### Finding a crystal with a chosen volume per atom among crystals of space group Pnma

The goal is a volume per atom of 14.3 Å³, within 0.9 Å³, found among 12 crystals of space group Pnma. The volume per atom of each candidate is calculated in turn with r2SCAN in VASP 6.6.1. The table below gives the mean atomic mass of each candidate, which is known beforehand.

```json
[
  {"candidate": "MgGeO3", "mean atomic mass (u)": 29},
  {"candidate": "Sr2Ge", "mean atomic mass (u)": 83},
  {"candidate": "K2SnO3", "mean atomic mass (u)": 41},
  {"candidate": "CaCO3", "mean atomic mass (u)": 20},
  {"candidate": "SrHgO2", "mean atomic mass (u)": 80},
  {"candidate": "Nb2C", "mean atomic mass (u)": 66},
  {"candidate": "ZnSnO3", "mean atomic mass (u)": 46},
  {"candidate": "SrMgO2", "mean atomic mass (u)": 36},
  {"candidate": "LaMnO3", "mean atomic mass (u)": 48},
  {"candidate": "LaAsTe", "mean atomic mass (u)": 114},
  {"candidate": "CaInBr3", "mean atomic mass (u)": 79},
  {"candidate": "ZrNiGe", "mean atomic mass (u)": 74}
]
```

For crystals of space group Pnma, the mean atomic mass and the volume per atom have mostly risen together in earlier results. So we pick candidates with that in mind.

We start with CaCO3 and get 12.5 Å³.

Since the result is too low, we turn to SrMgO2, which has a higher mean atomic mass (36 u). It gives 13.9 Å³.

That fits the target of 14.3 Å³. The crystal is found after two runs.